Screening point defects in crystals that contain tantalum for a given change in volume per atom

Which of 14 point defects in crystals that contain tantalum has a change in volume per atom of -0.84 %, within 0.10 %? We compute the change in volume per atom one candidate at a time with PBE+D3(BJ) in VASP.

Earlier calculations give the distance to the site's neighbours of each candidate:

| candidate | crystal structure | defect | mean distance to neighbours (Å) |
|---|---|---|---|
| TaMoSe2S2 | P-6m2 | Cl-doped, cell of 24 atoms | 2.561 |
| TaWSe4 | P-6m2 | Mo-doped, cell of 24 atoms | 2.547 |
| TaMo3Se2S6 | Pm | 16.7% As | 2.590 |
| Ta2ZnS4 | P-3m1 | Cd-doped, cell of 28 atoms | 2.607 |
| Ta2W2TeSe7 | P3m1 | I-doped, cell of 36 atoms | 2.769 |
| TaMoTeSe3 | P3m1 | V-doped, cell of 24 atoms | 2.537 |
| TaAsCl | P-6m2 | Te-doped, cell of 24 atoms | 2.773 |
| TaWMo2Se8 | Pmm2 | I-doped, cell of 24 atoms | 2.735 |
| TaNbW2Se8 | Pmm2 | As-doped, cell of 24 atoms | 2.590 |
| Ta3NbSe8 | P-6m2 | 12.5% I | 2.802 |
| TaWSeS3 | P3m1 | P-doped, cell of 24 atoms | 2.425 |
| TaMo3Te2S6 | P-6m2 | Bi-doped, cell of 36 atoms | 2.913 |
| TaWSe2S2 | P3m1 | Nb-doped, cell of 36 atoms | 2.516 |
| TaMoSe4 | P-6m2 | Nb-doped, cell of 24 atoms | 2.585 |

For point defects in crystals that contain tantalum, earlier results mostly pair a larger distance to the site's neighbours with a larger change in volume per atom, and this guides the search.

The search begins with Cl-doped TaMoSe2S2, at 0.47 %. Above the target, hence P-doped TaWSeS3 next, whose distance to the site's neighbours of 2.425 Å is smaller. Result: -0.78 %. That matches -0.84 % within tolerance, and this crystal is the one looked for, found after two runs.